I wanted to find which of 10 crystals that contain magnesium has an effective electron mass of 0.363 mₑ, within 0.009 mₑ, calculating the effective electron mass for one candidate at a time with LDA in CP2K. The geometries come from a prior relaxation with PBEsol.

I start from the minimum direct gap of the candidates, which earlier calculations have already determined. The values are listed below.

| candidate | minimum direct gap (eV) |
|---|---|
| MgScGaO4 (R3m) | 3.2 |
| MgZnPbS3 (P3m1) | 1.4 |
| Mg6SeS5 (P3m1) | 2.4 |
| MgZnCdS3 (P3m1) | 1.1 |
| MgZnSe2 (R3m) | 1.4 |
| MgIn2S4 (spinel) | 1.6 |
| MgAl4CdO8 (F-43m) | 3.5 |
| MgAl2O4 (spinel) | 5.1 |
| MgSiN2 (Pna2_1) | 4.6 |
| MgCdSn2O6 (R3) | 1.7 |

Among crystals that contain magnesium, earlier results indicate that a larger minimum direct gap usually comes with a larger effective electron mass. This tells me which candidate to try.

I began with MgIn2S4, whose effective electron mass I calculated as 0.150 mₑ. To bring the value up, I picked MgSiN2, with a larger minimum direct gap (4.6 eV), and got 0.363 mₑ. That matches the target of 0.363 mₑ within the tolerance, so this is the crystal I was after.